Question: at which biaxial strain in the (0001) plane does the band gap of BeO (wurtzite) reach 7.685 eV, within 0.020 eV? Calculations with PBE in FLEUR are used to answer it. The crystal structures were relaxed beforehand with PBEsol. The available settings are restricted to -1, -0.5, 0, +0.5 and +1 %.

Run 1 is made at 0 %. Result: 7.640 eV. This is below the target. One run does not show which direction raises the value, so a second run is made at +1 %. It gives 7.426 eV. The direction was wrong. A run at −0.5 %, on the opposite side, gives 7.740 eV. Neither −0.5 % nor 0 % reaches the tolerance, although the target of 7.685 eV lies between their results and the two settings are neighbours. The search therefore ends without a match. Closest: 0 %, with 7.640 eV. By linear interpolation, the target would be reached at about −0.22 %.

The following table records each run in the sequence in which it was performed.

| strain (%) | band gap (eV) |
|---|---|
| 0 | 7.640 |
| 1 | 7.426 |
| −0.5 | 7.740 |